We look for a crystal with an ionisation energy of 5.3 eV, within 0.1 eV, among 14 films that contain aluminium, calculating one candidate after another with PBE in GPAW. The table that follows sets out the band gap for each candidate, taken from earlier calculations.

```
candidate        crystal structure                   film  band gap (eV)
InAlN2(110)                  I-42d                  6.7 Å           0.92
AlInS3(11-20)                  R3c                  9.5 Å           1.35
Al2TeC(11-20)                  R3m                  5.5 Å           0.19
Al4TeC2S(11-20)                  –  7 Å, S at the surface           1.10
AlAgSe2(110)                 I-42d                  4.3 Å           2.59
BaAl2Si2(010)                 Pnma                  8.5 Å           0.44
Al2AsP(11-20)                  R3m                 11.9 Å           1.12
AlN(10-10)                wurtzite                  8.1 Å           2.52
Al2GaAs2P(010)                  Cm                  6.0 Å           0.40
GaAlP2(110)                  I-42d                  9.6 Å           1.08
YAlN2(11-20)                   R3m                  5.1 Å           0.95
Sc2AlIn2N5(010)               Imm2                  9.2 Å           0.99
Al2BiAs(11-20)                P3m1                  6.4 Å           0.30
BaAl2P2(11-20)            P6_3/mmc                  7.9 Å           0.51
```

Looking at earlier results for films that contain aluminium, a larger band gap generally comes with a higher ionisation energy. This trend, limited to films that contain aluminium, shapes the search.

1. Beginning with BaAl2P2(11-20), we obtain an ionisation energy of 3.2 eV.
2. Too low, so we turn to a larger band gap, choosing AlN(10-10) (2.52 eV), which gives 5.6 eV.
3. Too high, so we turn to a smaller band gap, choosing AlInS3(11-20) (1.35 eV), which gives 6.2 eV.
4. The result for AlInS3(11-20) is further from the target than before, against the rule of thumb, which means the band gap does not tell the whole story. The search goes on regardless. To bring the value down, the next choice has a smaller band gap: InAlN2(110), at 0.92 eV, giving 5.2 eV.

That settles it: this is the crystal that meets the target of 5.3 eV.